# Biaxial strain in the (0001) plane and the volume per atom of LaAl2BiO6 (R32)

For LaAl2BiO6 (R32), the aim is a volume per atom of 11.487 Å³ within 0.030 Å³, reached by varying the biaxial strain in the (0001) plane. The runs use MACE-MPA-0 in MACE 0.3.16. Calculations are available only at the settings 0, +1, +2 and +3 %.

The first run, at 0 %, gives 11.214 Å³. It is known that stretching a crystal usually gives it more volume. As the result so far is too low, the search moves to +1 %, where the value is 11.380 Å³.

A linear estimate from the last two results places the target near +1.6 %. The closest setting available, +2 %, yields 11.548 Å³. Between the neighbouring settings +1 % and +2 % the result passes the target of 11.487 Å³, yet neither value is within the tolerance. The best available approximation is +2 %, which gives 11.548 Å³. Linear interpolation places the target at roughly +1.6 %.